The task is to find which of 10 crystals of space group P4/mmm has an elastic constant C13 of 37 GPa, within 3 GPa. The elastic constant C13 is calculated for one candidate at a time, with rigid-ion Morse in LAMMPS. Earlier calculations supply the mean nearest-neighbour distance. The table gives it for every candidate.

| candidate | mean nearest-neighbour distance (Å) |
|---|---|
| TiZn2SiO6 | 1.97 |
| Ca3ZrTi2O9 | 2.10 |
| SrZrAl2O6 | 1.99 |
| Sr3MgO4 | 2.35 |
| Ba3Ti2SnO9 | 2.17 |
| Ba3Zr2TiO9 | 2.21 |
| Ba2ZrGeO6 | 2.14 |
| Nd2TiZnO6 | 2.06 |
| Ca3MgO4 | 2.27 |
| CaTi2ZnO6 | 2.07 |

Earlier results cover crystals of space group P4/mmm. In them, a lower elastic constant C13 usually accompanies a larger mean nearest-neighbour distance. That trend guides which candidate comes next.

The first candidate is SrZrAl2O6. Its elastic constant C13 comes out at 142 GPa.

That is too high. The next candidate has a larger mean nearest-neighbour distance. It is Sr3MgO4, with a mean nearest-neighbour distance of 2.35 Å. It gives 36 GPa.

This crystal is the one sought. The search ends.